Adjustment of share of Ge replaced by Si to meet a density specification for BaGeO3 (P2_12_12_1)

This memo reports a search for the share of Ge replaced by Si at which BaGeO3 (P2_12_12_1) has a density of 4.672 g/cm³, to within 0.030 g/cm³. All runs use MACE-MPA-0 in MACE. Only the following settings can be checked: 0, 25, 50, 75 and 100 %.

Starting at 100 % yields 4.213 g/cm³.

Too low at the extreme setting means every candidate left lies on one side of it. The next run uses 75 % and returns 4.370 g/cm³.

Drawing a straight line through the last two results puts the target near 27 %. At 25 %, the nearest setting available, the result is 4.671 g/cm³.

That is within tolerance of the target, so the search stops here.